# A crystal with a chosen electron affinity from among films with (110) faces

Among 16 films with (110) faces, we look for one whose electron affinity comes to 2.683 eV within 0.100 eV, calculating the electron affinity with PBEsol+D3(BJ) in GPAW for one candidate after another. All structures had first been relaxed with PBE, and the present calculations were carried out on these relaxed structures.

As a starting point, the following table lists the band gap for each candidate, as known from earlier calculations.

```
candidate       crystal structure                     film  band gap (eV)
BaPbCl4(110)                    –  10 Å, Pb at the surface          3.488
BaSrCl4(110)                    –  10 Å, Sr at the surface          4.530
MgO(110)                rock salt                    9.0 Å          2.050
Cd5Te3S2(110)                   –   12 Å, S at the surface          0.812
Cd5Te3Se2(110)                  –  12 Å, Se at the surface          0.989
CdTe(110)                       –  12 Å, Te at the surface          1.233
SiS2(110)                   I-42d                   10.0 Å          2.419
BaCl2(110)                      –  10 Å, Ba at the surface          4.783
BAs(110)              zinc blende                   20.4 Å          0.252
Hg3TeS2(110)                    –    7 Å, S at the surface          0.356
BaCaCl4(110)                    –  10 Å, Ca at the surface          4.343
LiCdAs(110)          half-Heusler                    4.5 Å          0.984
InCuSe2(110)                I-42d                    4.2 Å          1.165
ZnO(110)              zinc blende                    9.8 Å          1.094
GaP(110)              zinc blende                    5.8 Å          0.475
ZnBeSe2(110)                I-42d                    9.7 Å          2.558
```

Earlier results for films with (110) faces show that those with a larger band gap mostly have a smaller electron affinity. This guides the choice among the candidates.

The search starts with LiCdAs(110), and the result is 3.371 eV. This is too high, so a crystal with a larger band gap comes next: MgO(110), whose band gap is 2.050 eV. It gives 2.681 eV. This is the crystal that was sought, and the search ends here.